We seek the biaxial strain in the (001) plane at which Li3SbO4 (I4/mmm) has a density of 4.45 g/cm³, to within 0.01 g/cm³. The density is calculated with vdW-DF-cx using SIESTA. Consider only 0, +0.8, +1.6 and +2.4 %, since runs at any other setting are not possible here.

The run at 0 % returns 4.50 g/cm³. With the value too high, the next setting is chosen on the side indicated by the fact that stretching a crystal usually lowers its density. This is +1.6 %, and the result is 4.40 g/cm³. From the last two runs, a linear estimate gives +0.80 %. The run at the nearest setting, +0.8 %, yields 4.45 g/cm³. This meets the target of 4.45 g/cm³ within the tolerance. The search ends after three runs.

All runs are tabulated below in the order performed.

| strain (%) | density (g/cm³) |
|---|---|
| 0 | 4.50 |
| 1.6 | 4.40 |
| 0.8 | 4.45 |